Which of 12 crystals of space group P3m1 has a Fermi velocity of 1.14 ×10⁵ m/s, within 0.10 ×10⁵ m/s? To find out, we calculate the Fermi velocity with AM05 in SIESTA 5.4.2, one candidate at a time. The mean atomic mass of every candidate is already known:

```
candidate  mean atomic mass (u)
Ga2SbN                     68.8
BeNiO2                     24.9
GaBSbAs                    69.3
Ni2AgRh                    82.0
MgGeAs2                    61.7
TaVN                       82.0
GeSn2C                     80.5
MgGeP2                     39.7
Mn2NCl                     39.8
Co2AgRh                    82.2
NbVC                       52.0
MgSiSb2                    74.0
```

Among crystals of space group P3m1, a higher mean atomic mass has mostly gone together with a higher Fermi velocity in earlier results. That helps decide which candidate to try.

We start with Mn2NCl, which comes out at 1.89 ×10⁵ m/s. The value lies above the target. A crystal with a lower mean atomic mass should help, so BeNiO2 (24.9 u) is next, giving 1.14 ×10⁵ m/s. This is the crystal we were looking for.